The question is at which pressure the volume per atom of V2AlC (P6_3/mmc) reaches 11.24 Å³, within 0.03 Å³. Calculations with PBEsol in GPAW 26.7.0 answer it. Calculations are available only at 0, 3, 6, 9 and 12 GPa, so the answer must be chosen from these settings.

Starting at 0 GPa gives 11.76 Å³. Because pressure lowers the volume per atom, a value that is too high calls for a move to 6 GPa. That setting gives 11.41 Å³. From a linear estimate based on the last two runs, the target should lie near 8.9 GPa. The run at 9 GPa, the nearest available setting, gives 11.25 Å³. This meets the target of 11.24 Å³ within the tolerance, and no further runs are needed.

For reference, the runs described above are listed below in the order of execution.

```
pressure (GPa)	volume per atom (Å³)
0	11.76
6	11.41
9	11.25
```